Here is how I looked for the biaxial strain in the (0001) plane that brings the band gap of AlGa2As2P (P3m1) to 0.69 eV, within 0.01 eV. All runs used PBE in the unnamed code. The setup allows runs at -1, -0.5, 0, +0.5 and +1 %, but not at any other setting.

The first run, at 0 %, gave 0.78 eV. The value was above the target, so I added a run at -1 % to see the direction. That gave 0.87 eV. From a linear estimate through the last two runs, the target should be at about +1.00 %. At +1 %, the nearest available setting, the result was 0.69 eV. That was close enough, so the search ended after three runs.

All of the runs above are collected here in the order I ran them.

<table>
<tr><th>strain (%)</th><th>band gap (eV)</th></tr>
<tr><td>0</td><td>0.78</td></tr>
<tr><td>-1</td><td>0.87</td></tr>
<tr><td>1</td><td>0.69</td></tr>
</table>